In this exercise we ask at which biaxial strain in the (0001) plane the density of GaAlSb2 (R3m) reaches 5.04 g/cm³, within 0.02 g/cm³. We answer the question with PBEsol calculations in VASP 6.6.1. The set of possible settings is fixed: runs can be made at -2.4, -1.2, 0, +1.2 and +2.4 %, but not at any other value.

A first run at 0 % gives a value of 4.88 g/cm³. Since the value is too low and stretching a crystal usually lowers its density, there is no need to test settings on the other side. The next run, at -1.2 %, produces 4.96 g/cm³.

The linear estimate based on the last two runs is about -2.4 %. Since -2.4 % is the nearest setting we have, we run there and find 5.05 g/cm³. This result is within the tolerance, which completes the search.